Which of 9 bismuth-doped crystals has a change in volume per atom of 1.4 %, within 0.1 %? We calculate the change in volume per atom one candidate at a time with HSE06 in the unnamed plane-wave code.

Earlier calculations give the distance to the site's neighbours of each candidate, listed below.

```json
[
  {"candidate": "ZnAg2SiTe4", "crystal structure": "I-4", "defect": "Bi-doped, cell of 40 atoms", "mean distance to neighbours (Å)": 2.931},
  {"candidate": "Ta2VO6", "crystal structure": "P4_2/mnm", "defect": "Bi-doped, cell of 36 atoms", "mean distance to neighbours (Å)": 2.269},
  {"candidate": "Mo3Sn", "crystal structure": "Pm-3n", "defect": "Bi-doped, cell of 32 atoms", "mean distance to neighbours (Å)": 2.865},
  {"candidate": "Ti2Sn", "crystal structure": "P6_3/mmc", "defect": "Bi-doped, cell of 36 atoms", "mean distance to neighbours (Å)": 2.946},
  {"candidate": "ZnCuAgSnTe4", "crystal structure": "I-4", "defect": "Bi-doped, cell of 32 atoms", "mean distance to neighbours (Å)": 2.963},
  {"candidate": "In2S3", "crystal structure": "R-3c", "defect": "Bi-doped, cell of 40 atoms", "mean distance to neighbours (Å)": 2.767},
  {"candidate": "CaSnO3", "crystal structure": "R-3", "defect": "Bi-doped, cell of 40 atoms", "mean distance to neighbours (Å)": 2.225},
  {"candidate": "CdGeP2", "crystal structure": "I-42d", "defect": "Bi-doped, cell of 40 atoms", "mean distance to neighbours (Å)": 2.659},
  {"candidate": "BaZnPdSb2", "crystal structure": "P4/nmm", "defect": "Bi-doped, cell of 30 atoms", "mean distance to neighbours (Å)": 2.834}
]
```

For bismuth-doped crystals, earlier results suggest that the change in volume per atom is mostly smaller where the distance to the site's neighbours is larger, and the search follows this trend.

We start with Bi-doped ZnCuAgSnTe4, which gives 1.1 %. Since the value falls short, we try Bi-doped Mo3Sn, whose distance to the site's neighbours is smaller at 2.865 Å. It gives 0.6 %. The result for Bi-doped Mo3Sn moved away from the target, against the rule of thumb, so the distance to the site's neighbours is not all that counts. We continue the search. Since the value falls short, we try Bi-doped CdGeP2, whose distance to the site's neighbours is smaller at 2.659 Å. It gives 2.5 %. A linear estimate from the last two points suggests a distance to the site's neighbours near 2.778 Å. Of those left, Bi-doped In2S3, at 2.767 Å, comes closest and yields 1.5 %. That matches the target of 1.4 %, so this is the crystal sought.